Finding the biaxial strain in the (001) plane at which Hf5TaN6 (Amm2) reaches a target strain normal to the plane

Which biaxial strain in the (001) plane gives Hf5TaN6 (Amm2) a strain normal to the plane of −0.92 %? We accept results within 0.20 %. The calculations use SevenNet with SevenNet-0. We can only run the calculation at -1.6, -0.8, +0.8 and +1.6 %. No other settings are available.

At −1.6 %, the first run gives 1.74 %.

With the value too high, and knowing that a crystal that is stretched in a plane usually gets thinner across it, we choose +0.8 %. This run gives −0.84 %.

It is within the tolerance. So two runs were enough to reach the target.